## Which of the crystals of space group R-3m that contain tellurium has the wanted density of states near the Fermi level

Which of 9 crystals of space group R-3m that contain tellurium reaches a density of states near the Fermi level of 0.319 states/eV per atom, within 0.010 states/eV per atom? r2SCAN calculations in GPAW 26.7.0 test one candidate at a time. The structures were relaxed beforehand with PBEsol, a different method.

Each candidate's mean atomic mass is known beforehand and listed below.

| candidate | mean atomic mass (u) |
|---|---|
| ZnPbTe2 | 131.9 |
| CuSbTe2 | 110.1 |
| AlCuTe2 | 86.4 |
| LiVTe2 | 78.3 |
| MnZnTe2 | 93.9 |
| GaInTe2 | 109.9 |
| Co3Sn2Te2 | 95.6 |
| ZnCoTe2 | 94.9 |
| Ag2TeSe | 105.6 |

The choice is guided by earlier results for crystals of space group R-3m that contain tellurium: a higher mean atomic mass has mostly come with a lower density of states near the Fermi level.

First candidate: GaInTe2, with a density of states near the Fermi level of 0.410 states/eV per atom. The result is too high. Next comes CuSbTe2, whose mean atomic mass is higher (110.1 u). It gives 0.317 states/eV per atom. That matches the target of 0.319 states/eV per atom, so this is the crystal sought, found after two runs.